Aim of this experiment: find the pressure that brings the lattice parameter a of RbPbI2Br (Pmmm) to 4.14 Å (tolerance 0.03 Å). Method: optB88-vdW, as implemented in SIESTA. No settings other than 0, 1.5, 3 and 6 GPa can be used for a run.

Run 1 is made at 0 GPa. Result: 4.47 Å.

Known from physics: pressure usually shortens the lattice parameters. With the current value too high, the search moves to 3 GPa and obtains 4.15 Å. This lies within the tolerance around the target of 4.14 Å, so the search ends after two runs.